### A search among crystals of space group P-6m2 that contain oxygen for a given Young's modulus

The search looks among 11 crystals of space group P-6m2 that contain oxygen for one with a Young's modulus of 37.3 GPa ± 5.0 GPa. Candidates are calculated one by one with SevenNet-0 in SevenNet 0.13.0. The table below lists the formation energy of every candidate, taken from earlier calculations.

```json
[
  {"candidate": "ZnCd2O3", "formation energy (eV/atom)": -1.0840},
  {"candidate": "Na2LiSbO4", "formation energy (eV/atom)": -1.3604},
  {"candidate": "ScAlBi2O6", "formation energy (eV/atom)": -2.1613},
  {"candidate": "YSc2AlO6", "formation energy (eV/atom)": -3.2468},
  {"candidate": "TaInO2", "formation energy (eV/atom)": -1.7818},
  {"candidate": "In2CuSnO6", "formation energy (eV/atom)": -1.2607},
  {"candidate": "Sc2GaInO6", "formation energy (eV/atom)": -2.5782},
  {"candidate": "RbCaCO3F", "formation energy (eV/atom)": -2.4537},
  {"candidate": "AlGaIn2O6", "formation energy (eV/atom)": -2.0277},
  {"candidate": "Y2ScAlO6", "formation energy (eV/atom)": -3.4154},
  {"candidate": "LuSc2AlO6", "formation energy (eV/atom)": -3.3451}
]
```

Among crystals of space group P-6m2 that contain oxygen, a higher formation energy has mostly gone with a lower Young's modulus in earlier results, and the search uses this as a guide.

The search begins with YSc2AlO6, which gives 141.3 GPa. To bring the value down, TaInO2 is chosen for its higher formation energy of -1.7818 eV/atom. It yields 62.3 GPa. A straight line through the last two results puts the target at a formation energy of about -1.3182 eV/atom. Of the remaining crystals, Na2LiSbO4 comes nearest (-1.3604 eV/atom) and gives 34.9 GPa. This is the crystal the search was looking for.